Which of 12 crystals of three elements has a density of 5.0 g/cm³ (tolerance 0.1 g/cm³)? Candidates are evaluated sequentially with PET-OMAD-S in UPET 0.3.1.

Known values of mean atomic mass for all candidates are as follows.

| candidate | structure | mean atomic mass (u) |
|---|---|---|
| Ga8As7P | Pm | 69.6 |
| MgSnO3 | R-3 | 38.2 |
| ZrTiH4 | P4/mmm | 23.9 |
| Pb2SeS | P3m1 | 131.4 |
| AlIn3N4 | P3m1 | 53.4 |
| Al6Cu2Rh | P2/m | 43.5 |
| Zn3CdTe4 | Pm-3m | 102.4 |
| Zn5Te4Se | R3m | 91.6 |
| Zr5Sn3O | P6_3/mcm | 92.0 |
| ZnHgS2 | Cm | 82.5 |
| SrCaGe | Pnma | 66.8 |
| Sc3AlN4 | C2/m | 27.2 |

The selection is guided by earlier results for crystals of three elements: in these, mean atomic mass and density mostly increase together.

Starting with MgSnO3, the density is 5.6 g/cm³. The next candidate, ZrTiH4, has a lower mean atomic mass of 23.9 u, chosen because the last result was too high. Its result is 5.0 g/cm³. With this result, the crystal matching the target of 5.0 g/cm³ is found.